Runs at different values of the biaxial strain in the (0001) plane were performed with PBE in SIESTA in order to bring the density of states near the Fermi level of Ni2CuSn (R3m) to 0.515 states/eV per atom, within 0.005 states/eV per atom. The crystal structures were relaxed beforehand with PBEsol. Runs are possible at -2, -1, 0, +1 and +2 % only, and no other settings were considered.

A first run at 0 % gives 0.494 states/eV per atom.

This value is too low. Since a single run does not show in which direction the setting must be changed, a second calculation is performed at +1 %, which gives 0.515 states/eV per atom. This is within the tolerance of the target, 0.515 states/eV per atom, and the search was ended after two runs.